Finding the biaxial strain in the (0001) plane that gives Cd5Te2Se2S (R3m) the wanted volume per atom

Goal: find the biaxial strain in the (0001) plane at which Cd5Te2Se2S (R3m) has a volume per atom of 29.82 Å³, give or take 0.08 Å³. Method: PBE in VASP 6.6.1. For this check, the available settings are -4.5, -3, -1.5 and 0 %, so the answer has to come from one of those.

First run at 0 %: 31.52 Å³. Stretching a crystal usually gives it more volume. Given that the value is too high, -1.5 % is the sensible next setting, and it gives 30.96 Å³.

A linear estimate gives about -4.6 %. The closest available setting is -4.5 %, with 29.84 Å³. That is within the tolerance, so the search stops here.